Goal: among 12 single layers, a crystal with an electron affinity of 4.77 eV (within 0.08 eV). Each candidate was run singly with rSCAN in GPAW. Known from previous calculations, the band gap of the candidates was as follows.

```
candidate,band gap (eV)
MoS2,1.675
ZnCdCl4,4.809
MoSe2,1.509
Bi2Se3,1.147
AlBAs2,1.764
GaN,2.485
TiS2,0.322
SnSe,1.501
MoTe2,1.124
CdI2,2.914
MgH2O2,4.062
HfTeSe,0.286
```

Previous results for single layers had shown that the electron affinity was mostly smaller where the band gap was larger. This was used to pick candidates.

Started with MoTe2, which gave 4.00 eV.

Result too low. Moved to a smaller band gap with HfTeSe (0.286 eV): 4.78 eV.

That matched the target of 4.77 eV within the tolerance, and the search among crystals stopped here.